We look for the share of V replaced by W at which Ti3V2Si3 (P6_3/mcm) has a transverse speed of sound of 4.024 km/s. A difference of 0.040 km/s is allowed. The runs use PET-MAD-S 1.6 in UPET. The available settings are 25, 50, 75 and 100 %. Runs at any other setting are not possible.

We start at 75 %. The result is 3.760 km/s. Too low. With only one point, the direction is unclear. A run at 50 % gives 4.016 km/s. It is within the tolerance. So two runs were enough to reach the target.